**Mean nearest-neighbour distance of NaYGe2O6 (P4/mmm) as a function of pressure**

This memo describes a search for the pressure at which NaYGe2O6 (P4/mmm) has a mean nearest-neighbour distance of 2.0123 Å, with a tolerance of 0.0030 Å. The calculations use PET-OMat-S in UPET. Only the following settings can be evaluated: 0, 4, 8 and 16 GPa.

The first run, at 0 GPa, gives 2.0257 Å.
At this stage the result is too high. It is known that pressure usually brings the atoms closer together. The search therefore moves to 4 GPa, where the value is 2.0108 Å.
The result agrees with the target of 2.0123 Å within the tolerance, so no further runs are needed.
An interpolation between the runs places the exact value of 2.0123 Å at approximately 3.60 GPa.